At what pressure does the mean nearest-neighbour distance of HfTi2TaSi8 (Pm) come to 2.4767 Å, within 0.0020 Å? To answer this, we carried out r2SCAN calculations with VASP 6.6.1. Only the settings 0, 2, 4, 6 and 8 GPa are accessible in these calculations.

The search begins at 0 GPa, with a result of 2.5099 Å. Our value is too high. We know that pressure usually brings the atoms closer together, so the next setting to try is 2 GPa, and it yields 2.5011 Å. The linear estimate based on the last two runs is about 7.5 GPa. At 8 GPa, the nearest setting available, the result is 2.4780 Å. This value is close enough to the target of 2.4767 Å, and no further runs are needed.